### Finding a suitable maximum zone-centre phonon frequency without LO shift among crystals that contain zinc

Which of 8 crystals that contain zinc has a maximum zone-centre phonon frequency without LO shift of 682 cm⁻¹, to within 10 cm⁻¹? We calculate the maximum zone-centre phonon frequency without LO shift for one candidate at a time, using r2SCAN+D3(BJ) in the unnamed code. Here is the bulk modulus of each candidate, as found in earlier calculations.

```
candidate,structure,bulk modulus (GPa)
ZnCdCl4,C2/m,25
Zn3TeS2,I-4m2,69
MgZnH4O4,C2/m,64
ZnSiN2,P-6m2,217
NaScZn4N4,P2/m,142
Sc3ZnGaCdO8,R3m,167
ZnGaIn3CdO8,R3m,160
ZnSn2O3,P2_1/m,36
```

For crystals that contain zinc, earlier results suggest that the maximum zone-centre phonon frequency without LO shift is mostly higher where the bulk modulus is higher. This is our guide in choosing the next candidate.

The first candidate is Zn3TeS2. Its maximum zone-centre phonon frequency without LO shift comes out as 312 cm⁻¹.

We are below the target, so we go to NaScZn4N4, whose bulk modulus is higher at 142 GPa. This gives 610 cm⁻¹.

If we draw a straight line through the last two results, the target falls at a bulk modulus of roughly 160 GPa. The closest remaining candidate is ZnGaIn3CdO8 (160 GPa), which gives 663 cm⁻¹.

A straight line through the last two results puts the target at a bulk modulus of about 166 GPa. Of the crystals left, Sc3ZnGaCdO8 comes nearest, with 167 GPa, and it gives 685 cm⁻¹.

This lies within the tolerance, so we have found our crystal after four runs.